The aim is to find, among 11 crystals of space group I4/mmm, one with a mean nearest-neighbour distance of 2.163 Å within 0.030 Å. Candidates are calculated one by one using PBEsol in VASP.

Below, the candidates are listed together with their mean atomic mass, which is known beforehand.

| candidate | mean atomic mass (u) |
|---|---|
| Zn2CuO3 | 40.4 |
| Cd3TeSe2 | 103.8 |
| GdFe2Ge2 | 82.8 |
| Cu3Pd | 74.3 |
| Rb2MnF4 | 43.1 |
| ZrPt8 | 183.5 |
| Sr4Ti2TaNbO12 | 45.6 |
| La2ZnO4 | 58.2 |
| Rb5Cd2As3 | 87.7 |
| Ti2Ta3C5 | 69.9 |
| ZnSn4Se5 | 93.5 |

In earlier results for crystals of space group I4/mmm, crystals whose mean atomic mass is higher mostly have a mean nearest-neighbour distance that is larger as well. This trend steers the search. The search starts with ZrPt8. Its mean nearest-neighbour distance comes out at 2.779 Å. Too high. The next choice is Cd3TeSe2, whose mean atomic mass of 103.8 u is lower, and it yields 2.794 Å. The result for Cd3TeSe2 moved away from the target, contrary to the rule of thumb, so the mean atomic mass does not determine the outcome on its own. The search continues. As the value exceeds the target, a crystal with a lower mean atomic mass is chosen next. This is Zn2CuO3, at 40.4 u, and the result is 2.111 Å. A straight line through the last two results puts the target at a mean atomic mass of about 45.2 u. Of the remaining candidates, Sr4Ti2TaNbO12 comes closest (45.6 u), and it gives 2.123 Å. The result lies below the target. We therefore move to a higher mean atomic mass and try La2ZnO4 (58.2 u), which gives 2.134 Å. As this falls within the tolerance, the search ends with this crystal after five runs.